Goal: find the pressure at which the lattice parameter c of BN (P6_3/mmc) reaches 6.023 Å, within 0.030 Å. Calculations with rev-vdW-DF2 in VASP answer this. The settings open to us are limited to 0, 1.5, 3 and 4.5 GPa.

Starting at 0 GPa: 6.548 Å. Pressure usually shortens the lattice parameters. With the current value too high, that points to 1.5 GPa, which gives 6.326 Å. The last two runs give a linear estimate of about 3.5 GPa. Nearest available: 3 GPa, with 6.167 Å. A straight line through the last two runs reaches the target at about 4.4 GPa. The nearest available setting is 4.5 GPa, which gives 6.044 Å. The search ends with this run, as the result lies within the tolerance.